The task: find the biaxial strain in the (111) plane that gives BeO (zinc blende) an in-plane stress of 7.78 GPa, within 0.90 GPa. We use Tersoff in LAMMPS. Only the settings -1.6, -0.8, +0.8 and +1.6 % are available for a run, and the search stays within them.

Starting at −0.8 %, we find −4.50 GPa. The current result is too low. Since more stretching needs more tensile stress, the next run moves to +0.8 %, which gives 4.24 GPa.

Drawing a straight line through the last two results, we expect the target at about +1.45 %. The closest setting we can use is +1.6 %, which yields 8.23 GPa. The search ends here, since the result matches 7.78 GPa within the tolerance.